The question here is which biaxial strain in the (100) plane brings the mean nearest-neighbour distance of Al3B4PN6 (Imm2) to 1.725 Å within 0.001 Å, and we address it with MACE-MPA-0 in MACE. Runs were possible at 0, +1, +2 and +3 % and at no other settings, which limits the question to these points.

At 0 %, the initial run gives 1.719 Å. The value so far was too low. Because stretching a crystal usually moves its atoms apart, the next run used +1 %, which gave 1.722 Å. A linear estimate from the last two runs points to about +2.0 %, so we run at +2 %, the closest available setting, and obtain 1.725 Å. The value is therefore acceptable, and the search concludes after three runs in total.